Elastic constant C11 as a selection criterion within crystals of two elements

Among 9 crystals of two elements, which has an elastic constant C11 of 72.51 GPa, within 9.00 GPa? To find out, we calculated the elastic constant C11 of one candidate at a time with SG4 in VASP.

From earlier calculations, the volume per atom of each candidate is known. We list these values here.

| candidate | structure | volume per atom (Å³) |
|---|---|---|
| InSb | zinc blende | 34.564 |
| Mg2C | antifluorite | 13.257 |
| TeO3 | R-3c | 11.694 |
| InO | I4/mmm | 18.217 |
| HgSe | zinc blende | 29.011 |
| Be2C | antifluorite | 6.659 |
| HgS | zinc blende | 25.500 |
| InAs | zinc blende | 28.150 |
| AlO | I4/mmm | 12.796 |

In earlier results for crystals of two elements, the volume per atom and the elastic constant C11 mostly move in opposite directions, so that a larger volume per atom goes with a lower elastic constant C11. We use this to pick candidates.

The search begins with InSb. Its elastic constant C11 is 60.77 GPa.

The result falls short of the target, which points to a crystal with a smaller volume per atom. For InAs, with 28.150 Å³, the value is 78.27 GPa.

This crystal therefore meets the requirement, and no further candidates need to be calculated.